The task is to find, among 11 films with (101) faces, one with a work function of 4.24 eV, within 0.06 eV. Candidates are calculated one after another with PBEsol in the unnamed code. The mean nearest-neighbour distance of each candidate is known from earlier calculations and is listed in the table below.

```
candidate,crystal structure,film,mean nearest-neighbour distance (Å)
BaCo2As2(101),I4/mmm,3.7 Å,2.456
CoCuSn4(101),P4/mmm,3.6 Å,2.607
Mg2TaPt3(101),P4/mmm,11.1 Å,2.691
Sc2Sb(101),P4/nmm,7.3 Å,2.830
Ti2Pd(101),I4/mmm,11.8 Å,2.656
InBi(101),P4/nmm,13.8 Å,3.087
Th3Si2(101),P4/mbm,7.3 Å,2.778
VO2(101),P4_2/mnm,9.5 Å,1.790
Ti5AlSb2(101),I4/mcm,11.5 Å,2.697
EuFe2As2(101),I4/mmm,3.7 Å,2.418
NbNiGe2(101),P4/nmm,10.1 Å,2.476
```

For films with (101) faces, earlier results suggest that the work function is mostly smaller where the mean nearest-neighbour distance is larger. We use this as a guide.

First, Ti2Pd(101) is calculated, with a result of 3.36 eV.

The result is too low. Going to a smaller mean nearest-neighbour distance leads us to EuFe2As2(101) (mean nearest-neighbour distance 2.418 Å), with a result of 4.50 eV.

From a straight line through the two most recent results, the target corresponds to a mean nearest-neighbour distance of about 2.472 Å. The closest remaining crystal is NbNiGe2(101) (2.476 Å), with a result of 4.83 eV.

The result for NbNiGe2(101) moved away from the target, against the rule of thumb, so the mean nearest-neighbour distance is not the only factor. We continue the search. Because the last result is too high, the next choice is CoCuSn4(101), a crystal with a larger mean nearest-neighbour distance (2.607 Å). It gives 4.27 eV.

The result is within the tolerance, so this is the crystal we were looking for.